### Screening crystals that contain cobalt by volume per atom

The question: which of 12 crystals that contain cobalt has a volume per atom of 13.04 Å³, within 0.07 Å³? The volume per atom is calculated with EAM in LAMMPS, for one candidate at a time. The known values of mean atomic mass for the candidates are as follows.

| candidate | structure | mean atomic mass (u) |
|---|---|---|
| FeCo3Pt3Mo | Pmm2 | 114.2 |
| Fe5Co4Pd | P4/m | 62.1 |
| Fe3Co4Ni | Amm2 | 57.7 |
| Fe3Co2 | C2/m | 57.1 |
| Fe4CoNiPt2 | Pmmm | 91.4 |
| TaCo6W | P-6m2 | 89.8 |
| Fe2Co2Pd3 | I4mm | 78.4 |
| Co3Pd2 | C2/m | 77.9 |
| CoCu7 | Pmmm | 63.0 |
| FeCo3 | P-3m1 | 58.2 |
| Co6NiPt | P-6m2 | 75.9 |
| Al4CoNi3 | R-3m | 42.9 |

Earlier work on crystals that contain cobalt helps here. In those crystals, the volume per atom mostly rises as the mean atomic mass rises. So we pick candidates accordingly. Fe4CoNiPt2 comes first. Its volume per atom is 11.88 Å³. A higher mean atomic mass should bring the value up. So we try FeCo3Pt3Mo, at 114.2 u. The result is 13.03 Å³. So this crystal is the one sought. We stop here.